Biaxial strain in the (0001) plane required for a target density in Zr5CdPb3 (P6_3/mcm)

This search looks for the biaxial strain in the (0001) plane that gives Zr5CdPb3 (P6_3/mcm) a density of 10.047 g/cm³, with a tolerance of 0.010 g/cm³. All runs use PBEsol in GPAW. The available settings are limited to -1, -0.5, 0, +0.5 and +1 %.

Starting at 0 % gives a value of 10.009 g/cm³. So far the value was too low. The next setting, -0.5 %, lies on the side indicated by the fact that stretching a crystal usually lowers its density. Its result was 10.084 g/cm³. Settings -0.5 % and 0 % are neighbours, and the target of 10.047 g/cm³ lies between their results. Neither result falls within the tolerance. The closest is -0.5 %, with 10.084 g/cm³. A linear interpolation between the two reaches the target at about -0.25 %.